### Biaxial strain in the (0001) plane as a means of setting the density of Mo2Te3Se (P3m1)

Calculations with PBE+D3(BJ), run in VASP, are used to locate the biaxial strain in the (0001) plane at which the density of Mo2Te3Se (P3m1) comes to 8.01 g/cm³, with a tolerance of 0.02 g/cm³. Calculations are available at -1.5, -0.75, 0, +0.75 and +1.5 % and at no other settings.

Starting at 0 % gives a value of 7.88 g/cm³.

The value so far is too low. Since stretching a crystal usually lowers its density, the next setting is -1.5 %, which gives 8.07 g/cm³.

Drawing a straight line through the two latest points, one expects the target at roughly -1.03 %. At -0.75 %, the nearest setting available, the calculation gives 7.97 g/cm³.

For the target of 8.01 g/cm³, the search ends without a match. The adjacent settings -1.5 % and -0.75 % fall on either side of it, neither within the tolerance. Closest is -0.75 %, at 7.97 g/cm³, and a straight line between the two results meets the target near -1.05 %.